Adjusting the volume per atom of ScInO3 (R3c) by varying the biaxial strain in the (0001) plane

To determine the biaxial strain in the (0001) plane at which ScInO3 (R3c) attains a volume per atom of 11.987 Å³, within 0.030 Å³, a series of PBEsol calculations was carried out in GPAW. Calculations are available only at -2.4, -1.2, 0, +1.2 and +2.4 %, so the search is confined to these settings.

A first run at 0 % produces 12.130 Å³.

Because stretching a crystal usually gives it more volume, a result that is too high points to the side of the range where −2.4 % lies, and the run at that setting gave 11.852 Å³.

The straight line connecting the two latest results crosses the target at about −1.2 %, and the nearest available choice, −1.2 %, gives 11.990 Å³.

This is close enough to the target of 11.987 Å³, and the search ended after three runs.

All runs mentioned in the preceding account are summarized below in their original order.

| strain (%) | volume per atom (Å³) |
|---|---|
| 0 | 12.130 |
| −2.4 | 11.852 |
| −1.2 | 11.990 |